Matching a required minimum optical phonon frequency within crystals that contain magnesium

The aim is to find which of 11 crystals that contain magnesium has a minimum optical phonon frequency of 78.80 cm⁻¹, to within 3.00 cm⁻¹. The minimum optical phonon frequency is calculated for one candidate at a time with r2SCAN in VASP. Previously calculated values of the volume per atom are as follows for each candidate.

| candidate | volume per atom (Å³) |
|---|---|
| Mg3Be2Se4S (I-4m2) | 21.6 |
| Mg3Sb2 (P-3m1) | 26.2 |
| MgCdTeS (P3m1) | 29.1 |
| Mg2TeS (I-42d) | 27.6 |
| Mg2TeSe (Pmn2_1) | 29.7 |
| Mg2SeS (I-42d) | 24.3 |
| K2MgF4 (I4/mmm) | 14.6 |
| Mg2CdAg (Heusler) | 19.2 |
| MgZr (WC type) | 22.2 |
| MgPb2TeSe2 (P-3m1) | 28.1 |
| MgSiAsP (I2_12_12_1) | 22.0 |

Candidates are picked using a trend seen in earlier results for crystals that contain magnesium, where a larger volume per atom mostly goes with a lower minimum optical phonon frequency.

Starting with MgCdTeS, the result is 41.92 cm⁻¹.

This is too low, so a crystal with a smaller volume per atom is tried next: MgZr, whose volume per atom is 22.2 Å³. It gives 111.14 cm⁻¹.

The last two results, joined by a straight line, reach the target at a volume per atom of approximately 25.4 Å³. The next candidate is therefore Mg3Sb2 (26.2 Å³), giving 76.76 cm⁻¹.

This is the crystal being sought, so the search ends here.